The strain along [110] under uniaxial stress at which the volume per atom of ErNbMo4 (F-43m) comes to 18.092 Å³, within 0.005 Å³, is sought. Calculations were performed with SevenNet-l3i5 in SevenNet. No settings other than -2, -1, 0 and +2 % were considered in the calculations.

At 0 %, the first run yields 18.103 Å³. The next run used -2 %, which gave 18.052 Å³. This setting was chosen on the side indicated by physics, since stretching a crystal usually gives it more volume and the preceding value was too high. The target is enclosed by the runs at -2 % and 0 %. The intermediate setting -1 % is therefore used, and 18.077 Å³ is obtained. No setting met the tolerance. The target 18.092 Å³ lies between the results for the neighbouring settings -1 % and 0 %, but neither result falls within the tolerance. The closest result, 18.103 Å³, was obtained with 0 %. A linear interpolation between the two results reaches the target at about -0.4 %.